Which of these 16 crystals that contain gallium has a Debye temperature of 453 K, within 20 K? We calculate the Debye temperature one candidate at a time with SevenNet-l3i5 in SevenNet 0.13.0.

For each candidate, the mean nearest-neighbour distance is already known from earlier calculations, as listed here.

```json
[
  {"candidate": "Hf8AlGa3", "structure": "P422", "mean nearest-neighbour distance (Å)": 2.787},
  {"candidate": "GaIn3Sb2As2", "structure": "R3m", "mean nearest-neighbour distance (Å)": 2.689},
  {"candidate": "GaInP2N4O2", "structure": "P1", "mean nearest-neighbour distance (Å)": 1.683},
  {"candidate": "Li2AlGaO4", "structure": "C2/m", "mean nearest-neighbour distance (Å)": 1.997},
  {"candidate": "AlGa4InP6", "structure": "P3m1", "mean nearest-neighbour distance (Å)": 2.403},
  {"candidate": "Ga3InCu4O8", "structure": "P-3m1", "mean nearest-neighbour distance (Å)": 1.911},
  {"candidate": "Y3GaCu4O8", "structure": "C2/m", "mean nearest-neighbour distance (Å)": 1.928},
  {"candidate": "Ga2In3As5", "structure": "Imm2", "mean nearest-neighbour distance (Å)": 2.560},
  {"candidate": "GaNi6Sn", "structure": "P-6m2", "mean nearest-neighbour distance (Å)": 2.528},
  {"candidate": "GaIn3O6", "structure": "R-3", "mean nearest-neighbour distance (Å)": 2.084},
  {"candidate": "Mg2Sc2AlGaO8", "structure": "Pm", "mean nearest-neighbour distance (Å)": 1.961},
  {"candidate": "Ga3WMo2O12", "structure": "C2/m", "mean nearest-neighbour distance (Å)": 1.950},
  {"candidate": "GaP", "structure": "zinc blende", "mean nearest-neighbour distance (Å)": 2.384},
  {"candidate": "GaAlSb2", "structure": "Pmc2_1", "mean nearest-neighbour distance (Å)": 2.685},
  {"candidate": "GaInSb2", "structure": "R3m", "mean nearest-neighbour distance (Å)": 2.751},
  {"candidate": "Zn3Ga2O6", "structure": "R3m", "mean nearest-neighbour distance (Å)": 1.980}
]
```

For crystals that contain gallium, earlier results point to a pattern: when the mean nearest-neighbour distance is larger, the Debye temperature is mostly lower. We choose candidates with that in mind.

The first calculation, for GaIn3Sb2As2, gives a Debye temperature of 187 K. Too low, which points to a smaller mean nearest-neighbour distance. Li2AlGaO4, at 1.997 Å, gives 693 K. A linear estimate through the last two points suggests a mean nearest-neighbour distance near 2.325 Å. GaP, with 2.384 Å, is the nearest candidate left, and it gives 373 K. Too low. We move to a smaller mean nearest-neighbour distance and take GaIn3O6, with 2.084 Å, which gives 420 K. After four runs, the picture is this: the rule points to a mean nearest-neighbour distance somewhere from 1.997 Å to 2.084 Å, and we have no untried candidate inside that range. The nearest result came from GaIn3O6, with 420 K.